## Finding a crystal with a given elastic constant C11 among elemental crystals

We seek, among 8 elemental crystals, a crystal with an elastic constant C11 of 325.77 GPa. A deviation of 10.00 GPa is accepted. Each candidate is calculated separately with rev-vdW-DF2, using CP2K 2026.2. The mean nearest-neighbour distance of each candidate is known from earlier calculations. The values are listed below.

| candidate | structure | mean nearest-neighbour distance (Å) |
|---|---|---|
| Ag | bcc | 2.8391 |
| Tl | bcc | 3.4096 |
| Pt | fcc | 2.7969 |
| In | bcc | 3.2962 |
| Ta | bcc | 2.8586 |
| Cu | fcc | 2.5648 |
| Tc | fcc | 2.7290 |
| Au | bcc | 2.8403 |

We draw on earlier results for elemental crystals. In these, a larger mean nearest-neighbour distance usually comes with a lower elastic constant C11. The search is guided accordingly.

The starting candidate is Tc. The value obtained is 451.73 GPa.

This is too high. The next candidate should have a larger mean nearest-neighbour distance. We take Ta, with a mean nearest-neighbour distance of 2.8586 Å. It gives 272.53 GPa.

A linear estimate from the last two results points to a mean nearest-neighbour distance near 2.8201 Å. The closest candidate left is Ag, with 2.8391 Å. Its value is 91.09 GPa.

The rule of thumb fails for Ag. Its result lies further from the target. So the mean nearest-neighbour distance is only a partial guide, and the search continues. To raise the result, we chose Pt, whose mean nearest-neighbour distance is smaller (2.7969 Å). This gives 326.54 GPa.

The result matches the target of 325.77 GPa. This crystal is the one sought.